Target: a mean nearest-neighbour distance of 2.835 Å for AgAu3Pd2 (C2/m), within 0.001 Å. Setting varied: biaxial strain in the (001) plane. Method: r2SCAN in VASP. Only the settings -0.5, 0, +0.5 and +1 % can be used here, so any value in between has to be judged from these runs.

Run 1 is at +0.5 % and yields 2.841 Å. That is too high, and a single run does not tell us which way to move. A second run at +1 % gives 2.835 Å. This is acceptably close to the target of 2.835 Å, so the search is complete.